Objective: identify which of 12 crystals that contain iridium has a formation energy of -0.60 eV/atom, within 0.03 eV/atom. The formation energy is calculated with PBE in Quantum ESPRESSO, one candidate at a time.

Known mean atomic mass for all candidates:

\begin{tabular}{lrr}
\hline
candidate & structure & mean atomic mass (u) \\
\hline
Pt2Ir & Immm & 194 \\
Ni2IrRuSi8 & P4/mmm & 53 \\
NiIrSi2 & Pmc2\_1 & 77 \\
CuPtIrRu & P4mm & 138 \\
In4AuIr & R-3m & 141 \\
In2Ir & Fddd & 141 \\
LiIr & WC type & 100 \\
Co2NiIr & P4/mmm & 92 \\
PdIr & P-6m2 & 149 \\
NiPtIr2Ge4 & Pm & 116 \\
PtIrRu2Si4 & Pm & 88 \\
SrIrO3 & Cmcm & 66 \\
\hline
\end{tabular}

Guide for crystals that contain iridium: a higher mean atomic mass mostly means a higher formation energy, according to earlier results. First run: In4AuIr, giving -0.20 eV/atom. The result is above the target, so the next candidate has a lower mean atomic mass: LiIr, at 100 u. It gives -0.24 eV/atom. To bring the value down, a crystal with a lower mean atomic mass is taken: SrIrO3, at 66 u. Its result is -1.63 eV/atom. A straight line through the last two results places the target at a mean atomic mass of about 91 u. Of the remaining candidates, Co2NiIr is nearest, at 92 u, and gives 0.07 eV/atom. From a straight line through the two latest results, the target corresponds to a mean atomic mass of about 82 u. The next candidate is NiIrSi2, at 77 u, with a result of -0.59 eV/atom. This is the crystal sought, and the search ends.